Choice of the biaxial strain in the (0001) plane for a prescribed density of Al4C3 (R-3m)

For Al4C3 (R-3m), the biaxial strain in the (0001) plane required for a density of 3.05 g/cm³ within 0.01 g/cm³ is located by successive PET-OMAD-S runs in UPET. Calculations are available only at the following settings: -1.5, 0, +1.5 and +3 %.

The first setting, 0 %, yields 2.97 g/cm³.
It is known that stretching a crystal usually lowers its density. As the value so far is too low, the search moves to −1.5 %, which gives 3.05 g/cm³.
With this result inside the tolerance, the search concludes after two runs.